Matching a set transverse speed of sound within crystals that contain silicon

One candidate at a time, the transverse speed of sound of 12 crystals that contain silicon is calculated with LDA in GPAW 26.7.0 until one comes to 5.9 km/s, within 0.1 km/s. For all candidates, the mean atomic mass is known beforehand:

```
candidate  structure  mean atomic mass (u)
Mo6SiGe         Pm-3                  84.6
Si7Sn          P-43m                  39.4
SiGe3          P-4m2                  61.5
TiBeSi      P6_3/mmc                  28.3
Mg2SiPbP4        I-4                  51.0
SiC         wurtzite                  20.0
TaBeSi      P6_3/mmc                  72.7
Si3Sn           R-3m                  50.7
Si3SnO8         Pmmm                  27.6
SiSn3C4        P-43m                  54.0
TiSiO4          Cmmm                  23.3
SnSiO4        I4_1md                  35.1
```

The choice follows a trend seen in earlier results for crystals that contain silicon: where the mean atomic mass is higher, the transverse speed of sound is mostly lower. First calculated: TiBeSi, at 5.4 km/s. To bring the value up, SiC is taken next, with a lower mean atomic mass of 20.0 u. It gives 7.6 km/s. The straight line through the last two results reaches the target at a mean atomic mass of about 26.4 u, and Si3SnO8 (27.6 u) is closest among those left. It gives 5.6 km/s. Linear estimate: mean atomic mass about 26.5 u. Nearest remaining candidate: TiSiO4, at 23.3 u. Result: 5.9 km/s. The target value 5.9 km/s is met by this crystal, and the search stops.